Here the aim is to adjust the strain along [100] under uniaxial stress until the mean nearest-neighbour distance of SnSiO4 (P2_1/c) comes within 0.001 Å of 1.845 Å. Each run is a calculation with rigid-ion Morse in LAMMPS. The calculations can be carried out only at the following settings: -1, 0, +1 and +2 %.

The first run, at 0 %, gives 1.828 Å.
The current value is too low. From physics we expect the following: stretching a crystal usually moves its atoms apart. Following this, we continue with +2 % and obtain 1.845 Å.
This lies within the tolerance, and we stop the search at this point.